# Which biaxial strain in the (001) plane gives TiWO4 (Pmn2_1) the wanted density

Here is how I found the biaxial strain in the (001) plane at which TiWO4 (Pmn2_1) has a density of 7.75 g/cm³, to within 0.01 g/cm³. All runs were done with PET-OMAD-S in UPET 0.3.1. Runs are possible only at -2, -1, 0, +1 and +2 %, so that is the set of settings to choose from.

The first setting was 0 %, with a result of 7.64 g/cm³. Since the value was too low and stretching a crystal usually lowers its density, the sensible next step was -1 %. It gave 7.69 g/cm³. Drawing a straight line through the last two results puts the target at roughly -2.2 %. The closest setting I could use was -2 %, and there the result was 7.75 g/cm³. Since this lies within the tolerance, the search was complete after three runs.